Calculations with SevenNet-l3i5 in SevenNet are used to find which of 12 crystals of space group Pm has a Debye temperature of 145 K. Candidates are taken one by one, and a deviation of up to 10 K is accepted.

For each candidate, the mean nearest-neighbour distance is already known from previous calculations. The table lists these values.

```
candidate     mean nearest-neighbour distance (Å)
CoPd2PtSi4                                  2.371
Ti4W3MoSi8                                  2.491
Ni2PdPtGe4                                  2.427
Co2NiPd3Si3                                 2.312
Al2Ga3InN6                                  1.941
Mg3CdCo2Te6                                 2.666
ZrHfGeSnO8                                  2.020
Si2Ge11Sn3                                  2.498
Pd4Si3Ge                                    2.480
CoPt3Ge4                                    2.455
VNi2Pd3SiGe2                                2.429
PdPt2RuSi4                                  2.434
```

Among crystals of space group Pm, a larger mean nearest-neighbour distance mostly goes with a lower Debye temperature, according to earlier results. The search uses this as a guide. VNi2Pd3SiGe2 is calculated first. The result is 298 K. Too high. The search moves to a larger mean nearest-neighbour distance and takes Mg3CdCo2Te6 (2.666 Å). Its result is 143 K. The result meets the target value 145 K. This crystal is the one sought, found after two runs.